**Finding a crystal with a chosen Debye temperature among crystals of space group C2/m**

Among 15 crystals of space group C2/m, we look for one with a Debye temperature of 156.6 K within 20.0 K, calculating the Debye temperature with MACE-MPA-0+D3(BJ) in MACE 0.3.16 for one candidate at a time. The mean atomic mass of each candidate is already known and appears in the following table.

```
candidate,mean atomic mass (u)
Bi2Sb2Te5S,133
Hf2Zn2GeO8,53
Zn2Al2GaInO8,36
Ba2TaBiO6,76
Sr4MgZnB4O12,31
LiNbSO,37
Mg2SiGeO6,25
ScIn3Cu4O8,48
ZnSiO3,28
LaSc4InN6,43
YSc9Ga2N12,33
Y2Sc9GaN12,34
Mg4ZrTiO8,26
Mg5Zn2O7,26
Zr3GeO8,40
```

The choice follows a trend from earlier results for crystals of space group C2/m: where the mean atomic mass is higher, the Debye temperature is mostly lower.

For the first candidate, Y2Sc9GaN12, the calculation yields 788.5 K. We continue with Bi2Sb2Te5S, whose mean atomic mass is higher at 133 u, because the last result is too high. This yields 166.4 K. This crystal meets the target of 156.6 K, and the search stops.